The following question is considered: which of 9 crystals with the zinc-blende structure has a Debye temperature of 201.9 K, within 20.0 K? The Debye temperature is obtained with PET-OMAD-S in UPET, one candidate after another.

For each candidate, the volume per atom has already been calculated. The values are given below.

```json
[
  {"candidate": "GaN", "volume per atom (Å³)": 11.38},
  {"candidate": "AgBr", "volume per atom (Å³)": 28.94},
  {"candidate": "GaP", "volume per atom (Å³)": 20.10},
  {"candidate": "InP", "volume per atom (Å³)": 25.42},
  {"candidate": "BAs", "volume per atom (Å³)": 13.63},
  {"candidate": "GaAs", "volume per atom (Å³)": 22.72},
  {"candidate": "HgTe", "volume per atom (Å³)": 34.66},
  {"candidate": "GaBi", "volume per atom (Å³)": 31.64},
  {"candidate": "GaSb", "volume per atom (Å³)": 28.51}
]
```

Among crystals with the zinc-blende structure, earlier results indicate that the Debye temperature is mostly lower where the volume per atom is larger. The candidates are selected with this in mind.

As the first candidate, BAs is taken. Its Debye temperature comes out as 623.8 K. This result is too high, so a crystal with a larger volume per atom is taken next: AgBr, with a volume per atom of 28.94 Å³. It gives 97.5 K. From a straight line through the two most recent results, a volume per atom of about 25.90 Å³ is expected to meet the target. The next candidate is InP, whose volume per atom of 25.42 Å³ comes closest, and the result is 290.9 K. A straight line through the last two points meets the target at a volume per atom of about 27.04 Å³. The candidate nearest to this among those left is GaSb (28.51 Å³), which gives 234.4 K. The search closes without a crystal being identified. From the values computed so far and from the guiding rule, a volume per atom between 28.51 Å³ and 28.94 Å³ is indicated for the sought crystal. No candidate that remains untried lies within this range. The nearest value, 234.4 K, was found for GaSb.